**Search among crystals that contain iodine for a target density**

A crystal with a density of 3.54 g/cm³, within 0.10 g/cm³, is sought among 11 crystals that contain iodine. One candidate at a time is calculated with PBE in VASP 6.6.1.

For all candidates, the mean atomic mass is known in advance, as listed below.

```
candidate,structure,mean atomic mass (u)
KNaLi2I2Cl2,R3m,50
BaBIF4,F-43m,50
Cs2SnI4Cl2,I4/mmm,107
In4Tl4I3Br4Cl,I4mm,126
RbI,rock salt,106
CdHgAsI,R3m,129
Rb2Sn2I3Cl3,Pmmm,90
Cs2ScCuI6,Fm-3m,114
La2Al2I,P6_3/mmc,92
CsGeI2Br,C2,108
Ag2I3,R-3c,119
```

We rely on a trend found in earlier results for crystals that contain iodine. A higher mean atomic mass there mostly comes with a higher density. This trend informs which candidate to try.

The search starts with KNaLi2I2Cl2, which gives 3.00 g/cm³.

The value lies below the target. The next choice is Rb2Sn2I3Cl3, with a higher mean atomic mass of 90 u. It gives 3.51 g/cm³.

This value is within the tolerance. The search ends with this crystal, after two runs.